For Mo2SiGe3 (Pm), the pressure was sought at which the lattice parameter a equals 6.2146 Å to within 0.0080 Å, using VASP 6.6.1 with PBE. Only the settings 0, 5, 10 and 15 GPa can be used for the runs.

An initial calculation at 0 GPa resulted in 6.3321 Å. Because pressure usually shortens the lattice parameters, a result that is too high indicates on which side the next setting lies. 10 GPa was therefore run, giving 6.2133 Å. With this result inside the tolerance, the search was concluded after two runs. Interpolation between the runs indicates that exactly 6.2146 Å would be reached at about 9.89 GPa.